Which of 15 films that contain sulfur has an electron affinity of 1.9 eV, within 0.1 eV? To answer this, candidates are calculated one after another with PBEsol in GPAW. Earlier calculations give the following values of band gap for the candidates.

<table>
<tr><th>candidate</th><th>crystal structure</th><th>film</th><th>band gap (eV)</th></tr>
<tr><td>KCSN(010)</td><td>Pbcm</td><td>16.4 Å</td><td>4.024</td></tr>
<tr><td>TlBiS2(11-20)</td><td>R-3m</td><td>8.2 Å</td><td>1.350</td></tr>
<tr><td>Zn2CdSeS2(100)</td><td>Imm2</td><td>3.9 Å</td><td>2.305</td></tr>
<tr><td>Cs2RbKS6(010)</td><td>Cm</td><td>7.6 Å</td><td>1.637</td></tr>
<tr><td>InTlS2(11-20)</td><td>R-3m</td><td>7.7 Å</td><td>0.929</td></tr>
<tr><td>Ga2GeS(110)</td><td>I-42d</td><td>7.9 Å</td><td>0.901</td></tr>
<tr><td>Cd2SeS(100)</td><td>Pmn2_1</td><td>8.4 Å</td><td>1.505</td></tr>
<tr><td>LiAlS2(11-20)</td><td>R3m</td><td>9.4 Å</td><td>2.011</td></tr>
<tr><td>Na2SO4(001)</td><td>Fddd</td><td>9.3 Å</td><td>4.866</td></tr>
<tr><td>MgCdTeS(11-20)</td><td>R3m</td><td>8.6 Å</td><td>1.816</td></tr>
<tr><td>CdPbSeS(11-20)</td><td>R3m</td><td>10.4 Å</td><td>1.510</td></tr>
<tr><td>Sr2SO(11-20)</td><td>R-3m</td><td>3.9 Å</td><td>2.408</td></tr>
<tr><td>BaCaS2(11-20)</td><td>R-3m</td><td>8.5 Å</td><td>2.082</td></tr>
<tr><td>Cd3Hg3TeSe2S3(10-10)</td><td>P31m</td><td>6.4 Å</td><td>1.506</td></tr>
<tr><td>ScAgS2(11-20)</td><td>R3m</td><td>3.7 Å</td><td>1.924</td></tr>
</table>

Earlier results for films that contain sulfur show that those with a larger band gap mostly have a smaller electron affinity. This was used to guide the choice of the next candidate. Starting with Ga2GeS(110), the calculated electron affinity is 4.0 eV. Too high, so a crystal with a larger band gap is tried: KCSN(010), at 4.024 eV, which gives 1.9 eV. This crystal meets the target within the tolerance, which ended the search after two runs.